To find the biaxial strain in the (0001) plane at which PdSb (NiAs type) has a basal-plane product of resistivity and mean free path of 9.68 ×10⁻¹⁶ Ω m² (within 0.03 ×10⁻¹⁶ Ω m²), I ran a series of PBEsol calculations with the unnamed plane-wave code. Runs are only possible at 0, +1, +2 and +3 %, so the answer has to come from one of those settings.

At 0 %, the first result is 9.78 ×10⁻¹⁶ Ω m².

The first run used the setting at the very end of the range, and its result was too high, so the search continued with the settings on the only side left, beginning with +1 %. It gave 9.67 ×10⁻¹⁶ Ω m².

The result is within the tolerance, which ends the search after two runs.

For exactly 9.68 ×10⁻¹⁶ Ω m², the interpolation between runs points to roughly +0.91 %.